### Target lattice parameter a for CoSe (NiAs type): search over pressure

For CoSe (NiAs type), the pressure is varied until the lattice parameter a comes to 3.5277 Å within 0.0020 Å. Runs use VASP 6.6.1 with PBEsol. Each run must use one of the following settings: 0, 1.5, 3 and 6 GPa.

Starting at 0 GPa, the result is 3.5510 Å. The value is too high, and pressure usually shortens the lattice parameters. The next setting is therefore 3 GPa, with a result of 3.5289 Å. This meets the target 3.5277 Å within the tolerance. The search ends here, after two runs.